# Picking one of the crystals that contain strontium to match a formation energy

Calculations with r2SCAN in VASP 6.6.1, done one candidate at a time, were used to find which of 13 crystals that contain strontium has a formation energy of -1.0391 eV/atom, within 0.1000 eV/atom. The table lists the mean nearest-neighbour distance for each candidate, from previous calculations.

```
candidate	mean nearest-neighbour distance (Å)
SrPd2BiP (I4mm)	2.674
SrGeS3 (cubic perovskite)	2.590
SrTiO3 (cubic perovskite)	2.119
SrMnNiAs2 (I-4m2)	2.604
SrCa2As2 (P-3m1)	2.994
KSrCl3 (P4/mbm)	2.944
Sr3BiAs (Pm-3m)	3.170
SrCd (CsCl type)	3.500
SrHf2PbO6 (Fm-3m)	2.224
Sr2ZnN2 (I4/mmm)	2.116
Cs5Sr2Bi3 (I4/mmm)	3.798
Sr2TiPbO6 (Fm-3m)	2.150
SrTiO3 (R3m)	2.095
```

Previous results for crystals that contain strontium say that a larger mean nearest-neighbour distance mostly means a higher formation energy, at least within this group. The search relies on that.

SrTiO3 (cubic perovskite) first: -3.4987 eV/atom.

Since the value is too low, a larger mean nearest-neighbour distance is needed. Sr3BiAs, with 3.170 Å, gives -1.0776 eV/atom.

That is close enough to -1.0391 eV/atom to be within the tolerance, so this crystal is the one sought.